**Target volume per atom of GaCuBr4 (C2/m): determination of the strain along [010] under uniaxial stress**

Calculations with PBE+D3(BJ) in VASP determine the strain along [010] under uniaxial stress at which the volume per atom of GaCuBr4 (C2/m) comes to 24.95 Å³, within 0.01 Å³. Calculations are available only at -1, -0.5, 0 and +1 %.

The search begins at 0 %, giving 24.84 Å³. So far the value is too low, and stretching a crystal usually gives it more volume. This points to +1 %, which gives 24.94 Å³. The target 24.95 Å³ is met within the tolerance, which ends the search after two runs.